Using VASP with G0W0@PBE, 10 crystals of four elements are screened one at a time for a band gap of 5.2 eV, within 0.1 eV. All geometries come from an earlier relaxation with PBEsol. For guidance, the table gives the already known mean atomic mass of every candidate.

```
candidate    structure  mean atomic mass (u)
Sr2PtSeO6         C2/m                    55
Sc2AlGaO6        P-6m2                    28
KLiTa2O6          Pmm2                    50
Al4Sb2AsP         Pmm2                    57
MgZnCdO3          P3m1                    42
Na2LiN3O6         Imm2                    16
BaTi2PbO6        Fm-3m                    54
Mg2VBO6             R3                    21
Cs2Pt3Se2S2       Fmm2                   119
Ba2ZrHfO6        Fm-3m                    64
```

As earlier results for crystals of four elements show, a higher mean atomic mass usually means a smaller band gap. Candidates are chosen with this in mind. A first calculation for Sr2PtSeO6 returns 3.9 eV. The value is below target. A lower mean atomic mass should help, so Sc2AlGaO6 (mean atomic mass 28 u) was run next and gives 5.1 eV. Since this crystal fits, the search stops after two runs.